We searched 16 point defects in crystals that contain hafnium for a substitution energy of 3.073 eV (within 0.400 eV). The substitution energy of each candidate was computed in turn with PBEsol in the unnamed plane-wave code.

Earlier calculations give the change in volume per atom for every candidate, as summarised in the following table.

| candidate | crystal structure | defect | change in volume (%) |
|---|---|---|---|
| HfFe2 | cubic Laves | Ta-doped, cell of 24 atoms | -0.9 |
| Hf3N4 | I-43d | Te-doped, cell of 56 atoms | 0.9 |
| HfMoCN | P3m1 | Ti-doped, cell of 36 atoms | -1.0 |
| HfNbAlC | P-3m1 | B-doped, cell of 32 atoms | 1.0 |
| SrHfP2 | R-3m | Y-doped, cell of 28 atoms | -1.9 |
| Hf3P2 | Pnma | W-doped, cell of 40 atoms | -1.0 |
| Hf2Ti5N7 | C2/m | Bi-doped, cell of 28 atoms | 4.8 |
| Hf3TiO8 | P-43m | Nb-doped, cell of 48 atoms | 0.3 |
| Hf2TiC3 | I4/mmm | N-doped, cell of 30 atoms | -0.4 |
| HfC | rock salt | Si-doped, cell of 54 atoms | 1.7 |
| La2MgHfO6 | P2_1/c | N-doped, cell of 40 atoms | 0.4 |
| HfTi3O8 | Cm | Bi-doped, cell of 36 atoms | 4.0 |
| MgHfIn2O6 | P-3m1 | Sb-doped, cell of 40 atoms | 2.1 |
| HfCu2Se3 | C2/m | Cl-doped, cell of 24 atoms | 0.0 |
| Zr3HfN4 | C2/m | Se-doped, cell of 32 atoms | 4.0 |
| Hf3Ge3N8 | Imm2 | O-doped, cell of 28 atoms | -0.3 |

Earlier work on point defects in crystals that contain hafnium shows that their change in volume per atom and substitution energy mostly rise together: a larger change in volume per atom tends to mean a higher substitution energy. This informs our choice.

The search starts with Bi-doped Hf2Ti5N7, which gives 8.248 eV. The value lies above the target, so we move to Si-doped HfC, whose smaller change in volume per atom of 1.7 % should help. It gives 2.904 eV. The result falls within the tolerance, so this is the crystal the search was after.